We determine the biaxial strain in the (0001) plane at which Mo4Te3Se5 (P3m1) attains a volume per atom of 22.43 Å³ to within 0.06 Å³, using PET-OMat-S+D3(BJ) in UPET. The accessible settings are restricted to 0, +1.2, +2.4 and +3.6 %.

We start at 0 % and obtain 21.28 Å³.

+2.4 % is chosen next because the value is too low and stretching a crystal usually gives it more volume. This run gives 22.05 Å³.

From a straight line through the last two runs, the target lies near +3.6 %. Running at the nearest setting, +3.6 %, yields 22.46 Å³.

This value falls inside the tolerance, which concludes the search.